## Selecting among crystals of the Cu3Au type by Fermi velocity

Among 13 crystals of the Cu3Au type, one with a Fermi velocity of 5.73 ×10⁵ m/s, within 0.20 ×10⁵ m/s, is wanted. Calculations with LDA in GPAW treat one candidate at a time.

Earlier calculations give the volume per atom of every candidate. These values are collected in the following table.

| candidate | volume per atom (Å³) |
|---|---|
| TiPd3 | 14.1 |
| Cd3Ni | 16.3 |
| FePd3 | 13.6 |
| CuW3 | 14.3 |
| LaSn3 | 25.7 |
| TiPt3 | 14.5 |
| TiNi3 | 10.9 |
| MnNi3 | 10.3 |
| Li3Sb | 17.1 |
| CrRh3 | 12.8 |
| ZrIr3 | 14.8 |
| NiW3 | 14.0 |
| Ni3Sb | 12.0 |

For crystals of the Cu3Au type, previous results link the two properties. A larger volume per atom usually comes with a higher Fermi velocity. This guides the choice.

For CrRh3, the first candidate, the calculation yields 4.95 ×10⁵ m/s.

The value lies below the target. A larger volume per atom is called for, and TiPd3, at 14.1 Å³, gives 2.15 ×10⁵ m/s.

For TiPd3, the value moved the wrong way. So the volume per atom does not decide the matter alone. The search proceeds. The next candidate, Li3Sb, has a larger volume per atom of 17.1 Å³, since the last result was too low. It gives 5.63 ×10⁵ m/s.

The tolerance is satisfied. The search ends with this crystal.